The question is which of 13 point defects in crystals that contain oxygen reaches a change in volume per atom of 2.36 % within 0.30 %. Calculations with PBEsol in VASP 6.6.1 address one candidate at a time. Previously calculated distances to the site's neighbours of the candidates are as follows.

| candidate | crystal structure | defect | mean distance to neighbours (Å) |
|---|---|---|---|
| HfNbO4 | P-4m2 | Ta-doped, cell of 24 atoms | 1.9085 |
| WO3 | P6/mmm | 11.1% Nb | 1.9572 |
| Li2IrReO6 | R3 | Nb-doped, cell of 40 atoms | 1.9656 |
| Li2TiGeO5 | P4/nmm | Al-doped, cell of 36 atoms | 1.7645 |
| W3MoO12 | P4 | 4.17% F | 2.0388 |
| AlGaO3 | Cm | 25% Pb | 2.1358 |
| MgZnO2 | Cm | Y-doped, cell of 36 atoms | 2.1341 |
| MgZnW2O8 | P2 | Mo-doped, cell of 24 atoms | 1.9429 |
| ScGa2InO6 | R3 | Pb-doped, cell of 40 atoms | 2.3409 |
| TaAlO4 | Cmmm | W-doped, cell of 24 atoms | 1.9649 |
| AlBiO3 | R3c | 12.5% Sn | 2.0393 |
| Mg7ZnO8 | Cmmm | 14.3% Au | 2.2647 |
| MgZn2CdO4 | Pm | 12.5% In | 2.0841 |

Earlier results for point defects in crystals that contain oxygen show that those with a larger distance to the site's neighbours mostly have a larger change in volume per atom. This guides the choice of candidates.

W-doped TaAlO4 is calculated first: -0.86 %.

That is too low. Next comes a crystal with a larger distance to the site's neighbours: AlGaO3 with 25% Pb, at 2.1358 Å. It gives 8.05 %.

By a linear estimate from the last two results, the target lies at about 2.0267 Å in distance to the site's neighbours. Next is W3MoO12 with 4.17% F (2.0388 Å): 2.41 %.

This crystal is the one sought. Search complete.